Crystals of space group Fmm2 screened by minimum direct gap

Among 8 crystals of space group Fmm2, a crystal with a minimum direct gap of 0.99 eV, within 0.10 eV, was sought. Candidates were calculated one after another with r2SCAN+rVV10 in the unnamed plane-wave code. The volume per atom of each candidate was known from earlier calculations and is listed in the table below.

| candidate | volume per atom (Å³) |
|---|---|
| BN | 8.9 |
| ScB2N3 | 9.9 |
| AlGa2N3 | 12.4 |
| InB2N3 | 10.8 |
| BP | 16.7 |
| GaB2N3 | 10.2 |
| AlB2N3 | 10.0 |
| BAs | 19.0 |

In earlier results for crystals of space group Fmm2, those with a larger volume per atom had mostly shown a smaller minimum direct gap. The candidates were selected on this basis. The first candidate, BN, gave a minimum direct gap of 5.13 eV. This was too high, so a crystal with a larger volume per atom came next: BAs, with 19.0 Å³. It gave 0.85 eV. A result that low called for a smaller volume per atom. The next candidate, BP, with a volume per atom of 16.7 Å³, gave 1.01 eV. This was the crystal that had been looked for, and the search ended.